At which pressure does the volume per atom of Sr2TiSnO6 (I4/m) reach 12.370 Å³, within 0.030 Å³? We answer this with SevenNet-0 calculations in SevenNet 0.13.0. Calculations can be done at 0, 2, 4, 6 and 8 GPa only, which sets the resolution of the answer.

Starting from 0 GPa, the calculation returns 12.980 Å³. The value so far is too high. Since pressure lowers the volume per atom, the next run moves to 4 GPa. It gives 12.660 Å³. The straight line through the last two results meets the target at roughly 7.6 GPa. Running at the nearest setting, 8 GPa, gives 12.377 Å³. With 12.377 Å³ at 8 GPa, the target of 12.370 Å³ is met after three runs.